Which of these 12 films that contain sulfur has an electron affinity of 1.240 eV, within 0.100 eV? Each candidate is calculated in turn, with HSE06@PBE in GPAW 26.7.0. Before these calculations, the structures were relaxed with r2SCAN. Each candidate has a known band gap from earlier work. The values are these:

| candidate | crystal structure | film | band gap (eV) |
|---|---|---|---|
| MgBeHgS3(11-20) | P3m1 | 7.7 Å | 2.899 |
| ZnGa2S4(101) | I-42m | 14.0 Å | 3.085 |
| CsLiS(11-20) | P6_3/mmc | 4.3 Å | 2.936 |
| MgZnSeS(11-20) | R3m | 8.1 Å | 3.530 |
| SrS(110) | rock salt | 16.9 Å | 3.167 |
| PbS(001) | rock salt | 5.9 Å | 2.300 |
| CdS(10-10) | wurtzite | 7.1 Å | 2.486 |
| MgPbS2(010) | Pmmn | 11.4 Å | 2.174 |
| AlGaS3(001) | C2/m | 13.5 Å | 2.649 |
| BaCSNCl(010) | P2_1/m | 7.0 Å | 4.929 |
| CsLuS2(11-20) | R-3m | 7.9 Å | 3.437 |
| PbSO3(010) | P2_1/m | 5.4 Å | 4.435 |

Earlier results for films that contain sulfur show a trend. Those with a larger band gap mostly have a smaller electron affinity. This guides the choice.

CdS(10-10) is calculated first. It gives 4.122 eV.

Since the result is too high, the next candidate has a larger band gap. This is PbSO3(010), with 4.435 eV. Its result: 2.494 eV.

The result is above the target. So the next pick is BaCSNCl(010), with a larger band gap of 4.929 eV. It gives 1.200 eV.

This is the crystal that was sought.